Among 10 crystals of space group Pmm2, one with a minimum direct gap of 1.237 eV, within 0.080 eV, is wanted. Calculations with PBEsol in VASP treat one candidate at a time. The following table gives the volume per atom of the candidates. The values come from earlier calculations.

| candidate | volume per atom (Å³) |
|---|---|
| Al4Sb2AsP | 25.268 |
| MgZr2PbO6 | 14.216 |
| Al2GaBN4 | 9.425 |
| YAl2InN4 | 10.957 |
| NbPb2SbO6 | 16.287 |
| Al3InP4 | 21.561 |
| MgZn3O4 | 11.844 |
| Al5GaSb6 | 29.219 |
| BaZrSnPbO6 | 14.193 |
| Mg2ScTaO6 | 14.653 |

Among crystals of space group Pmm2, a larger volume per atom has in earlier results mostly gone together with a smaller minimum direct gap. The search draws on this tendency.

The first candidate is MgZn3O4. Its minimum direct gap comes out as 1.136 eV.

The value lies below the target. A smaller volume per atom is called for, and YAl2InN4, at 10.957 Å³, gives 1.267 eV.

With this result the target is met within the tolerance. This crystal is the answer, and the search took two runs.